# Search over pressure for a set volume per atom of CsInSO (Pmm2)

The question is which pressure brings the volume per atom of CsInSO (Pmm2) to 27.759 Å³, within 0.200 Å³. Calculations with MACE-MPA-0 in MACE answer it. The set of possible settings is limited to 0, 1.5, 3 and 4.5 GPa.

At 0 GPa, the first result is 28.198 Å³. So far the result is too high. Since pressure lowers the volume per atom, the next setting is 3 GPa. It gave 26.150 Å³. Results at 0 GPa and 3 GPa enclose the target. The search moves to 1.5 GPa, which gives 27.069 Å³. The search finds no suitable setting. 0 GPa and 1.5 GPa are adjacent, and 27.759 Å³ lies between their results. Both miss the tolerance. The best of the two is 0 GPa, at 28.198 Å³. A linear estimate places the target at about 0.6 GPa.